## Searching sheets that contain tin for a target ionisation energy

Which of 15 sheets that contain tin had an ionisation energy of 7.05 eV, within 0.07 eV? To find out, we calculated the ionisation energy of one candidate at a time, using HSE03 in VASP. All structures had been relaxed with PBEsol before we ran the calculations described here. The following table shows the band gap for each candidate, taken from earlier calculations.

```
candidate	band gap (eV)
Sn3S2O4	3.78
SnSe2	1.25
PtSnS4	1.95
NiSnBr4	1.83
GeSnSe4	0.72
GeSnSe3S	0.74
GeSnSb4S8	0.74
ZrPtSn2S8	1.70
SnCl2	2.99
Hf3SnSe7S	0.69
Sn3Se4S2	1.56
GeSnSb4Se8	0.58
SnSb2Te4	0.68
ZrSnS4	0.92
Sn3Se3S2O	1.79
```

We used a trend seen in earlier results for sheets that contain tin: those with a larger band gap mostly had a higher ionisation energy. This guided which candidate we picked. The first candidate was GeSnSe3S, and its ionisation energy came out as 6.26 eV. This was too low, so next we chose a crystal with a larger band gap: ZrPtSn2S8, whose band gap is 1.70 eV. It gave 6.92 eV. A straight line through the last two results put the target at a band gap of about 1.89 eV. Of the candidates left, NiSnBr4 came nearest (1.83 eV), and it gave 6.06 eV. With NiSnBr4 the value went the wrong way, even though the rule of thumb said otherwise. The band gap was clearly not the only factor. We kept searching. We were below the target. Following the rule of thumb, we tried SnCl2, whose band gap of 2.99 eV is larger. The result was 7.08 eV. This was the crystal we had been looking for, so the search stopped here.